Among 12 crystals that contain calcium, I searched for one whose minimum direct gap is 6.88 eV to within 0.20 eV. Each candidate was calculated separately with LDA in Elk. All structures used here had first been relaxed with PBE.

Known mean atomic mass of the candidates:

```
candidate                  mean atomic mass (u)
Ca3PI3 (Pm-3m)                               76
Ca3PF3 (Pm-3m)                               30
CaF2 (fluorite)                              26
Ba3CaH8 (Pm-3m)                              38
CaMg2Sb2 (P-3m1)                             66
Ba3CaBr8 (Pm-3m)                             91
CaSnO3 (cubic perovskite)                    41
Ca3SbAs (Pmm2)                               63
CaS (P6_3/mmc)                               36
Ca3MgF8 (Cmmm)                               25
CaS (rock salt)                              36
CaO (rock salt)                              28
```

Earlier results for crystals that contain calcium link the two properties: a higher mean atomic mass mostly means a smaller minimum direct gap. I pick the candidate accordingly.

1. My first calculation was for Ba3CaBr8. It gave 3.56 eV.
2. To bring the value up, I picked Ca3SbAs, with a lower mean atomic mass (63 u), and got 0.70 eV.
3. Contrary to the rule of thumb, Ca3SbAs lies further from the target. The mean atomic mass is evidently not all that counts, and I went on with further candidates. To bring the value up, I picked CaF2, with a lower mean atomic mass (26 u), and got 7.00 eV.

That matches the target of 6.88 eV within the tolerance, so this is the crystal I was after.